The aim here is to find the pressure at which TiTaNbN3 (P3m1) has a mean nearest-neighbour distance of 2.156 Å, within 0.001 Å. The calculations use PET-OMat-S in UPET 0.3.1. Runs exist for 0, 3, 6 and 9 GPa and for no other settings.

A first calculation at 9 GPa comes out at 2.143 Å.

So far the result is too low. We know that pressure usually brings the atoms closer together, so the search moves to 3 GPa. That run gives 2.157 Å. This lands within the tolerance around the target of 2.156 Å, so no further runs are needed.